**Minimum direct gap of Ga2TeSe (R3m) as a function of number of layers**

We look for the number of layers that brings the minimum direct gap of Ga2TeSe (R3m) to 2.109 eV. A deviation of 0.070 eV is allowed. The method is GLLB-SC, in GPAW. The structures come from an earlier relaxation with PBE+D3(BJ). The choice of setting is limited to 1, 2, 3 and 4 layers.

Start at 3 layers. The result is 1.219 eV. This is below the target. With only one run, the direction is unclear. So we also run at 1 layer. The result is 2.110 eV. This is within the tolerance of the target value. We stop here after two runs.